The target is an effective hole mass of 0.578 mₑ, within 0.080 mₑ. There are 9 crystals that contain nitrogen to choose from. Each is calculated in turn with GLLB-SC in GPAW. Before these calculations, the structures had been relaxed with LDA.

The minimum direct gap of every candidate is known from earlier calculations. We list them below.

<table>
<tr><th>candidate</th><th>minimum direct gap (eV)</th></tr>
<tr><td>Si2N2O (Cmc2_1)</td><td>8.18</td></tr>
<tr><td>ScAl5N6 (R3)</td><td>6.41</td></tr>
<tr><td>Ge2SiN4 (P2_1/m)</td><td>4.97</td></tr>
<tr><td>GaN (wurtzite)</td><td>3.44</td></tr>
<tr><td>HfSi5N8 (I-4)</td><td>5.89</td></tr>
<tr><td>Ga3AlN4 (P3m1)</td><td>4.03</td></tr>
<tr><td>TiSi5N8 (I-4)</td><td>4.49</td></tr>
<tr><td>ZrSi5N8 (I-4)</td><td>5.76</td></tr>
<tr><td>ScN (P6_3/mmc)</td><td>2.46</td></tr>
</table>

Earlier results for crystals that contain nitrogen show a trend. Those with a larger minimum direct gap mostly have a larger effective hole mass. We use this to guide the choice.

HfSi5N8 is the first candidate. It gives 2.207 mₑ. The value exceeds the target. ScN, whose minimum direct gap is smaller at 2.46 eV, is calculated next. It gives 0.447 mₑ. Too low. A crystal with a larger minimum direct gap is next. GaN has 3.44 eV and gives 0.405 mₑ. This goes against the rule of thumb. GaN moved the result away from the target, so other factors besides the minimum direct gap matter. The search continues. Since the value is too low, we move to a larger minimum direct gap. The candidate is Ga3AlN4 (4.03 eV), which gives 0.542 mₑ. This crystal is the one we looked for. The search ends here.